The task is to find, among 9 crystals that contain lithium, a crystal with an entropy at 298 K of 33.45 J/(K·mol of atoms), within 0.50 J/(K·mol of atoms). The entropy at 298 K is computed for one candidate after another, using PET-OMAD-S in UPET.

We already have the mean atomic mass for each crystal. It is shown in the table.

| candidate | structure | mean atomic mass (u) |
|---|---|---|
| LiAu3 | Cu3Au type | 149 |
| LiAlAg2 | Heusler | 62 |
| Li4Zn4As3P | P-43m | 45 |
| LiAlTe2 | I-42d | 72 |
| LiAlSi | half-Heusler | 21 |
| LiSbTe2 | R-3m | 96 |
| NaLiSe | half-Heusler | 36 |
| Li2InPd | F-43m | 59 |
| LiGaSi | half-Heusler | 35 |

Earlier results for crystals that contain lithium show a trend. Those with a higher mean atomic mass mostly have a higher entropy at 298 K. We use this to guide the choice.

The search begins with LiGaSi, which gives 25.33 J/(K·mol of atoms). The result falls short of the target. The next candidate should have a higher mean atomic mass. We take LiSbTe2, whose mean atomic mass is 96 u, and obtain 44.09 J/(K·mol of atoms). From the last two points, a straight line predicts a mean atomic mass of roughly 61 u. The nearest remaining crystal is LiAlAg2, with 62 u. It yields 33.33 J/(K·mol of atoms). That is close enough to 33.45 J/(K·mol of atoms). This crystal is our answer.